Searching crystals that contain tellurium for a crystal with a given effective electron mass

Target: an effective electron mass of 0.123 mₑ, within 0.010 mₑ, among 12 crystals that contain tellurium. Each candidate is calculated with PBEsol in the unnamed code, one after the other.

Earlier calculations provide the band gap for the candidates as follows.

| candidate | band gap (eV) |
|---|---|
| Mn2TeSe (C222) | 0.838 |
| Pb2TeS (R-3m) | 0.407 |
| GaCuTeS (Cc) | 0.546 |
| Zn2TeSe (I-42d) | 1.156 |
| Ca2MgTeO6 (Fm-3m) | 2.895 |
| Be4CdTe5 (I-4m2) | 1.639 |
| Ba3SrTe4 (Pm-3m) | 1.484 |
| MgZnHgTe3 (Cm) | 0.615 |
| Zn5Te2Se3 (R3m) | 0.498 |
| CaGaInTe4 (I-4) | 0.655 |
| MgCd2HgTe4 (I-4) | 0.672 |
| CdPbTe2 (P-4m2) | 0.503 |

The choice of candidate follows a trend from earlier results for crystals that contain tellurium: where the band gap is larger, the effective electron mass is mostly larger as well.

The first run, for CdPbTe2, yields an effective electron mass of 0.238 mₑ. The result lies above the target. Next is Pb2TeS, whose band gap of 0.407 eV is smaller, and the calculation gives 0.123 mₑ. The result is close enough to the target, and the search stops at this crystal.